Calculations with MACE-MPA-0+D3(BJ) in MACE 0.3.16, made one candidate at a time, are used to find which of 13 crystals of space group Imm2 reaches a formation energy of -0.4224 eV/atom, within 0.1000 eV/atom. Earlier calculations already give the mean nearest-neighbour distance of each candidate, as the table below shows.

```
candidate   mean nearest-neighbour distance (Å)
Zn3Be2O5                                 1.7666
In5SbAs2P2                               2.6073
Al4GaN5                                  1.8948
NaNO2                                    1.5731
Ga2BP3                                   2.1114
LaSc3O6                                  2.0904
Mo2TeS3                                  2.4629
TiAl2PbO6                                1.9260
MgHg4Te5                                 2.8126
HfTi2SnO8                                1.9757
ScGa2N3                                  1.9718
ZrSiO4                                   1.7124
KNO2                                     1.6556
```

Previous results for crystals of space group Imm2 suggest a useful rule: where the mean nearest-neighbour distance is larger, the formation energy is mostly higher too. The search makes use of this.

The first candidate is ZrSiO4, with a formation energy of -3.0389 eV/atom. Since the value is below the target, a crystal with a larger mean nearest-neighbour distance comes next. Mo2TeS3, whose mean nearest-neighbour distance is 2.4629 Å, yields -0.7788 eV/atom. From the last two results, the linear estimate is a mean nearest-neighbour distance of about 2.5812 Å. In5SbAs2P2 comes nearest among those not yet tried, with 2.6073 Å, and gives -0.1387 eV/atom. The search ends here without a match. Judging by the results so far and the rule that steered the search, the crystal we are after should have a mean nearest-neighbour distance between 2.4629 Å and 2.6073 Å, yet none of the candidates still untried falls in that window. The nearest result came from In5SbAs2P2, at -0.1387 eV/atom.